# Which of the crystals of space group R-3m has the wanted mean nearest-neighbour distance

The task is to find a crystal with a mean nearest-neighbour distance of 2.36 Å, within 0.03 Å, among 13 crystals of space group R-3m. Each candidate is calculated separately with r2SCAN in the unnamed plane-wave code.

The table below lists the mean atomic masses of the candidates, which are already known.

| candidate | mean atomic mass (u) |
|---|---|
| Cd2SbCl | 96 |
| Cd2AsCl | 84 |
| Ta4VC5 | 83 |
| CdHg4Te4Se | 150 |
| La2Zn17 | 73 |
| Cd2BiCl | 117 |
| Ni3Sn2P2 | 68 |
| Ta2Al3Ni | 84 |
| Nb2Mo3 | 95 |
| Ti5Al2C3 | 33 |
| MgS2 | 29 |
| Ti3N2 | 34 |
| Rb2Sn2O3 | 65 |

Among crystals of space group R-3m, a higher mean atomic mass has mostly gone with a larger mean nearest-neighbour distance in earlier results. The search uses this to choose among the candidates.

1. A first calculation for Ti5Al2C3 gives a mean nearest-neighbour distance of 2.26 Å.
2. Since the value is too low, the next candidate should have a higher mean atomic mass. For Ti3N2 (34 u), the result is 2.09 Å.
3. For Ti3N2, the value moved the wrong way. So the mean atomic mass does not decide the matter alone. The search proceeds. The next candidate, Rb2Sn2O3, has a higher mean atomic mass of 65 u, since the last result was too low. It gives 2.34 Å.

This meets the target of 2.36 Å within the tolerance. The crystal sought has been found after three runs.